At which pressure does the lattice parameter a of C (diamond) reach 3.547 Å, within 0.001 Å? Calculations with Tersoff in LAMMPS answer this. Runs are available only at 0, 3, 6, 9 and 12 GPa.

The search starts at 3 GPa, which gives 3.558 Å. So far the value was too high. The next setting, 9 GPa, lies on the side indicated by the fact that pressure usually shortens the lattice parameters. Its result was 3.543 Å. By a straight line through the two latest values, the target lies at about 7.4 GPa. At 6 GPa, the nearest setting, the result is 3.550 Å. The target of 3.547 Å falls between the results of the neighbouring settings 6 GPa and 9 GPa. No setting lies between them, and neither result is within the tolerance. 6 GPa gives the closest value, 3.550 Å. Linear interpolation estimates the crossing at about 7.3 GPa.

The complete sequence of runs is given in the following table.

| pressure (GPa) | a (Å) |
|---|---|
| 3 | 3.558 |
| 9 | 3.543 |
| 6 | 3.550 |